## Locating the pressure that yields the required density in Ba2NbInO6 (P4/mmm)

Runs with MACE-MPA-0 in MACE are used to determine the pressure at which Ba2NbInO6 (P4/mmm) has a density of 6.533 g/cm³, within 0.010 g/cm³. Results can only be obtained for 0, 1.5, 3 and 4.5 GPa.

The search begins at 0 GPa, which gives 6.390 g/cm³. At this stage the result is too low. It is known that pressure raises the density, so the search moved to 3 GPa, which gave 6.531 g/cm³. This meets the target within the tolerance, so the search is complete after two runs.